The question is which of 12 crystals of space group R3m that contain antimony has a minimum optical phonon frequency of 59 cm⁻¹. A tolerance of 2 cm⁻¹ is allowed. Each candidate is calculated one at a time with MACE-MPA-0 in MACE. The bulk moduli below are taken from earlier calculations, one per candidate.

| candidate | bulk modulus (GPa) |
|---|---|
| SrZrNi2Sb2 | 59 |
| GaIn4Sb3As2 | 45 |
| GaInSbN | 55 |
| Ga2B2Sb3P | 71 |
| Al2Ga3SbP4 | 76 |
| BiSb7 | 35 |
| AlNi2AuSb2 | 98 |
| Al2Ga2InSb5 | 48 |
| Al2In3Sb4P | 47 |
| SrTiNi2Sb2 | 68 |
| Bi5Sb3 | 32 |
| AlIn3SbN3 | 102 |

We limit the rule to crystals of space group R3m that contain antimony. For these, earlier results show that a higher bulk modulus mostly means a higher minimum optical phonon frequency. The next candidate is chosen accordingly.

The first calculation is for GaIn4Sb3As2. It yields 26 cm⁻¹.

The value is too low. We choose Al2Ga3SbP4, whose bulk modulus is higher, at 76 GPa. It returns 43 cm⁻¹.

The value falls short of the target. We pick a higher bulk modulus. AlNi2AuSb2 has 98 GPa and yields 58 cm⁻¹.

The result meets 59 cm⁻¹. So this crystal is the answer.